We seek a crystal among 12 films that contain oxygen with an ionisation energy of 7.568 eV, within 0.100 eV. The ionisation energy is computed for one candidate at a time. The calculations use r2SCAN in the unnamed code. From earlier calculations we have the following mean nearest-neighbour distances.

| candidate | crystal structure | film | mean nearest-neighbour distance (Å) |
|---|---|---|---|
| TiWO5(100) | Pmn2_1 | 9.4 Å | 1.7771 |
| ThGeO4(001) | I4_1/a | 5.7 Å | 1.8585 |
| NbNiO4(010) | P2/c | 10.9 Å | 1.8798 |
| Mg3Zn2O5(100) | C2/m | 12.9 Å | 2.0009 |
| La2MgHfO6(11-20) | R-3 | 11.4 Å | 2.0932 |
| LiGeBO4(100) | I-4 | 11.3 Å | 1.5705 |
| BaY2NiO5(100) | Immm | 3.7 Å | 2.1683 |
| Li2O(311) | antifluorite | 5.5 Å | 1.7703 |
| ZnCd3O4(010) | C2/m | 6.6 Å | 2.0974 |
| NaAlO2(11-20) | R-3m | 8.6 Å | 1.9573 |
| Ba4P2O(110) | Cmce | 16.2 Å | 2.8208 |
| Mg3Zn2CdO6(10-10) | P31m | 5.0 Å | 1.9148 |

Earlier results for films that contain oxygen show a pattern. Those with a larger mean nearest-neighbour distance mostly have a lower ionisation energy. This guides the choice.

First candidate: ZnCd3O4(010), with an ionisation energy of 5.048 eV.

The value is too low. We choose LiGeBO4(100), whose mean nearest-neighbour distance is smaller, at 1.5705 Å. It returns 7.506 eV.

This crystal is the one we were looking for. The search ends.